The aim was to find the biaxial strain in the (0001) plane at which Al2AsP (R3m) attained a strain normal to the plane of -0.6 % within 0.1 %. Calculations were performed with PBE in Quantum ESPRESSO 7.5. Only the settings -2.4, -1.2, +1.2 and +2.4 % were available for the calculations.

The first run, at +2.4 %, gave -1.1 %. Because a crystal that is stretched in a plane usually gets thinner across it and the last result was too low, the search proceeded to -1.2 %. This run gave 0.6 %. A linear estimate based on the last two runs gave about +1.3 %, and the next calculation was made at the nearest setting, +1.2 %. It gave -0.6 %. With this value within the tolerance, the search ended.